At what biaxial strain in the (0001) plane is the density of Zr2Ta3C5 (R-3m) equal to 11.16 g/cm³, within 0.03 g/cm³? We settle this with MACE-MPA-0 calculations in MACE. In this set of calculations, runs are possible at -3.6, -2.4, -1.2 and 0 % and nowhere in between.

The first run, at 0 %, gives 10.98 g/cm³. So far the result is too low. We know that stretching a crystal usually lowers its density. That points us to −2.4 %, and this run gives 11.33 g/cm³. Going by a straight line through the two latest runs, the target sits at about −1.2 %. We run at −1.2 % and obtain 11.15 g/cm³. That is within the tolerance, so the search ends here after three runs.